Screening crystals that contain carbon for a crystal with a given band gap

The aim is to find which of 10 crystals that contain carbon has a band gap of 3.59 eV within 0.10 eV. Calculations with HSE06@PBE in GPAW 26.7.0 treat the candidates one after the other. Before computing these values, we optimize the structures with r2SCAN.

For every candidate, the mean atomic mass is already known and appears in the table below.

```
candidate   structure  mean atomic mass (u)
LiCNO             R3m                  12.2
Si22SnC          Amm2                  31.2
MgSnSeC    I2_12_12_1                  58.5
CdCO3            Pnma                  34.5
CdCS3            R-3c                  44.1
CdSe3C           R-3c                  72.3
Si2GeC3        P6_3mc                  27.5
SnCO4            R-3m                  32.5
Si3SnC4         P-43m                  31.4
PbP2H5CI3        Amm2                  55.6
```

The choice of candidates follows a trend seen in earlier results for crystals that contain carbon. In these, a higher mean atomic mass usually comes with a smaller band gap. Our first calculation, for PbP2H5CI3, gives 1.31 eV. Since the result is too low, the next candidate has a lower mean atomic mass. SnCO4 (32.5 u) gives 3.66 eV. The value matches the target of 3.59 eV within the tolerance, so this crystal ends the search after two runs.